**Matching a target minimum direct gap within sheets that contain nitrogen**

Question: which of 13 sheets that contain nitrogen has a minimum direct gap of 0.516 eV, within 0.070 eV? The minimum direct gap is calculated with PBE+D3(BJ) in VASP, one candidate at a time. Earlier calculations give the mean nearest-neighbour distance of each candidate:

```
candidate           form  mean nearest-neighbour distance (Å)
ZrNCl           3 layers                                2.336
ScNbBr2N2   single layer                                2.260
LaNbN2Cl2   single layer                                2.322
Ta2PdBr3N3  single layer                                2.141
ZrHf3N4Cl4      2 layers                                2.318
Hf2BrN2Cl       3 layers                                2.343
HfIN            3 layers                                2.442
Zn2NCl      single layer                                2.057
BNO2        single layer                                1.441
HfTi3N4Cl4  single layer                                2.160
ZrSnN2Cl2       2 layers                                2.316
ZrTi3N4Cl4  single layer                                2.165
ZrHfI2N2        3 layers                                2.450
```

Since a larger mean nearest-neighbour distance has mostly meant a larger minimum direct gap for sheets that contain nitrogen in earlier results, the next candidate is picked by its mean nearest-neighbour distance.

1. The search starts with ZrTi3N4Cl4, which gives 0.836 eV.
2. This is too high. The next candidate should have a smaller mean nearest-neighbour distance. Zn2NCl, at 2.057 Å, gives 0.488 eV.

This is the crystal that was wanted, and the search ends.